This entry searches 10 crystals that contain lanthanum for one with a mean nearest-neighbour distance of 3.37 Å, allowing 0.04 Å. I calculate candidates in turn with PBE+D3, using CP2K. For all candidates the mean atomic mass is known in advance:

| candidate | structure | mean atomic mass (u) |
|---|---|---|
| LaIn3 | Cu3Au type | 121 |
| LaGa3Ag | I-4m2 | 91 |
| LaAg | CsCl type | 123 |
| CsLaS2 | R-3m | 84 |
| LaLuO3 | P3m1 | 72 |
| LaCuNCl | R3m | 63 |
| La5SbN4 | C2/m | 87 |
| LaSn3 | Cu3Au type | 124 |
| La2MgCu2 | P4/mbm | 86 |
| LaCuTeS | P2_1/c | 91 |

Earlier results for crystals that contain lanthanum show that those with a higher mean atomic mass mostly have a larger mean nearest-neighbour distance. This guides the choice of the next candidate. The calculation for LaCuNCl, the first candidate, gives 2.05 Å. Below target. The next choice is LaAg, with a higher mean atomic mass of 123 u, giving 3.30 Å. Too low, so I pick LaSn3, whose mean atomic mass is higher at 124 u. Its result is 3.40 Å. With this, the crystal that meets the target of 3.37 Å is found, and the search ends.